This section describes a search for the thickness of a hydrogen-capped film with (10-10) faces that brings the band gap of SiC (wurtzite) to 3.70 eV, within 0.05 eV. All runs use HSE06@PBE in GPAW. All calculations were performed on structures that had been relaxed beforehand with r2SCAN. The set of admissible settings is restricted to 5.4, 8, 10.7 and 13.4 Å.

The first run, at 13.4 Å, gives 3.58 eV.

At the extreme setting used first, the computed value is too low. The remaining settings lie on a single side, and 8 Å is taken next. It gives 3.98 eV.

The target lies between the results at 8 Å and 13.4 Å, so the next run is made at 10.7 Å, between the two. It gives 3.73 eV.

This value agrees with the target of 3.70 eV within the tolerance, so no further run is required.